The search covers 11 films with (111) faces, with a work function of 5.069 eV, within 0.040 eV, as the aim. One candidate at a time is calculated with PBEsol in VASP 6.6.1.

The table below lists the mean nearest-neighbour distance of every candidate, taken from earlier calculations.

| candidate | crystal structure | film | mean nearest-neighbour distance (Å) |
|---|---|---|---|
| Fe3Ni2Mo3(111) | – | 8 Å, Mo at the surface | 2.422 |
| W(111) | – | 7 Å, W at the surface | 2.587 |
| ZnAg3(111) | Cu3Au type | 11.5 Å | 2.817 |
| Al3Ir(111) | Cu3Au type | 11.1 Å | 2.649 |
| Ni3Si(111) | Cu3Au type | 4.0 Å | 2.391 |
| Mo(111) | bcc | 5.4 Å | 2.509 |
| Au(111) | bcc | 7.5 Å | 2.728 |
| Rh2P(111) | antifluorite | 19.0 Å | 2.365 |
| In(111) | – | 9 Å, In at the surface | 3.159 |
| Li5Al9Ga6(111) | – | 12 Å, Ga at the surface | 2.807 |
| Ni3As4P2(111) | – | 10 Å, P at the surface | 2.455 |

The choice is guided by earlier results for films with (111) faces, in which the work function is mostly smaller where the mean nearest-neighbour distance is larger.

For Fe3Ni2Mo3(111), the first candidate, the work function comes out as 5.275 eV. Too high. Moving to a larger mean nearest-neighbour distance, the next candidate is Mo(111) (2.509 Å), which gives 4.101 eV. The last two results, joined by a straight line, point to a mean nearest-neighbour distance of about 2.437 Å. Of the remaining crystals, Ni3As4P2(111), with 2.455 Å, is closest and gives 5.060 eV. This crystal is therefore the one sought, found after three runs.